The aim is to find the strain along [0001] under uniaxial stress that gives ZrN (NiAs type) a volume per atom of 11.868 Å³, to within 0.007 Å³. Runs with PBEsol in SIESTA 5.4.2 settle the question. Runs are available only at the following settings: -0.5, 0, +0.5 and +1 %.

A first run at 0 % yields 11.891 Å³. Going to -0.5 % is the natural next step, because the value is too high and stretching a crystal usually gives it more volume. The run at -0.5 % gives 11.855 Å³. Between -0.5 % and 0 % there is no available setting, and neither of them comes within the tolerance of the target. The target, 11.868 Å³, still lies between their two results. The closer of the pair is -0.5 %, at 11.855 Å³, and a straight-line estimate places the target at about -0.32 %.